We search 11 films that contain mercury for an electron affinity of 3.7 eV. The tolerance is 0.1 eV. Candidates are calculated one after the other with r2SCAN in VASP. The band gap of the candidates, from earlier calculations, is listed below.

```
candidate	crystal structure	film	band gap (eV)
HgTe(110)	zinc blende	9.2 Å	0.97
Cu2HgI4(101)	I-42m	16.2 Å	1.11
Cd3Hg2Se2S3(11-20)	R3m	4.3 Å	1.93
HgPbS2(11-20)	R3m	8.2 Å	1.66
ZnHgTeSe(11-20)	P3m1	12.9 Å	0.98
Hg3TeSe2(110)	–	7 Å, Se at the surface	0.66
ZnHgSeS(11-20)	R3m	4.0 Å	2.14
Mg2Hg2SeS3(11-20)	R3m	10.5 Å	1.74
Ag2HgSiTe4(100)	I-42m	12.6 Å	1.05
ZnHg4Te5(11-20)	R3m	6.8 Å	1.15
Cd2Hg3Te3Se2(010)	Cm	4.6 Å	1.78
```

The choice follows a trend from earlier results for films that contain mercury: where the band gap is larger, the electron affinity is mostly smaller. For HgTe(110), the first candidate, the electron affinity is 4.2 eV. Since the value is too high, we try HgPbS2(11-20). Its band gap of 1.66 eV is larger. The result is 3.7 eV. It meets the target within the tolerance. The search ends after two runs.